The biaxial strain in the (0001) plane at which Li6In5Cd (P3m1) reaches a target density

To find where the density of Li6In5Cd (P3m1) equals 5.434 g/cm³ within 0.020 g/cm³, we vary the biaxial strain in the (0001) plane and calculate each setting with PBEsol in GPAW. We compute this quantity only at -2.4, -1.6, -0.8 and 0 %.

We start at 0 % and obtain 5.328 g/cm³. Because stretching a crystal usually lowers its density and the present value is too low, we choose -0.8 % as the next setting. It gives 5.406 g/cm³. Moving further, to -2.4 %, gives 5.567 g/cm³, as the previous step went the right way but stopped short of the target. With the target between the values at -2.4 % and -0.8 %, the next run goes to -1.6 %. It yields 5.486 g/cm³. The results for -1.6 % and -0.8 % enclose the target of 5.434 g/cm³, but the available settings do not allow a closer approach. The nearest result comes from -0.8 % and equals 5.406 g/cm³. Linear interpolation gives an estimate of about -1.08 % for the target.

The runs appear below in the sequence in which we performed them.

| strain (%) | density (g/cm³) |
|---|---|
| 0 | 5.328 |
| -0.8 | 5.406 |
| -2.4 | 5.567 |
| -1.6 | 5.486 |